# How the biaxial strain in the (0001) plane was adjusted to set the density of ZrN (NiAs type)

We searched for the biaxial strain in the (0001) plane at which ZrN (NiAs type) had a density of 7.46 g/cm³, allowing a deviation of 0.03 g/cm³. All runs used PBEsol in GPAW. We restricted ourselves to -3, -1.5, 0, +1.5 and +3 %, because no calculations could be carried out at any other setting.

The first run, at +1.5 %, gave 7.29 g/cm³. At this point the value was too low. We knew that stretching a crystal usually lowers its density, so we chose -1.5 % as the next setting, on the side that this pointed to. It gave 7.63 g/cm³.

A linear estimate from the last two runs put the target near 0.0 %. We used 0 %, the closest setting we could take, and obtained 7.46 g/cm³. This was within the tolerance, so the search stopped here.